# Crystals of space group I-4m2 that contain oxygen screened for a prescribed density

This section describes a search among 14 crystals of space group I-4m2 that contain oxygen for a density of 9.2 g/cm³, with a tolerance of 0.1 g/cm³. Calculations are performed with PBE in VASP, one candidate at a time.

For all candidates, the mean atomic mass is available in advance, as listed below.

```
candidate  mean atomic mass (u)
Y2AsPO8                   34.31
Li2MnFeO4                 23.58
ErNbO4                    54.03
ZrTiO4                    33.85
ErTaO4                    68.70
Zr2TiSiO8                 32.20
Zr2SiSnO8                 38.10
WGeO4                     53.41
Li2CrFeO4                 23.21
Cs2INO8                   44.56
YNbO4                     40.97
HfWO4                     71.05
ErVO4                     47.03
CdNi4HgO8                 48.27
```

Candidates are selected using a trend found in earlier results for crystals of space group I-4m2 that contain oxygen: those with a higher mean atomic mass mostly have a higher density.

A first calculation is made for Li2CrFeO4, yielding 4.3 g/cm³.

The last result falls short of the target. A candidate with a higher mean atomic mass is therefore calculated: ErTaO4 (68.70 u), which yields 7.7 g/cm³.

A higher mean atomic mass is sought in the next candidate because the last result lies below the target. This leads to HfWO4, with 71.05 u, which gives 9.2 g/cm³.

This is within the tolerance around the target of 9.2 g/cm³, so this crystal is the one sought. The search is ended after three runs.